Task: find the biaxial strain in the (001) plane at which the minimum direct gap of Pb2P2O7 (P2_1/c) reaches 3.845 eV, within 0.005 eV. Calculations use PBEsol in VASP 6.6.1. Only 0, +1.5, +3 and +4.5 % are available as settings for the runs.

The first run, at +3 %, gives 3.926 eV. Above target. A run at +4.5 % is added to determine the direction and returns 3.952 eV. Moving the other way, to +1.5 %, gives 3.889 eV. A straight line through the last two runs reaches the target at about -0.6 %. The nearest available setting, 0 %, gives 3.845 eV. The search ends here, since the result is close enough to the target. Total: four runs.

The following table records each of the runs above in the sequence in which they were made.

| strain (%) | minimum direct gap (eV) |
|---|---|
| 3 | 3.926 |
| 4.5 | 3.952 |
| 1.5 | 3.889 |
| 0 | 3.845 |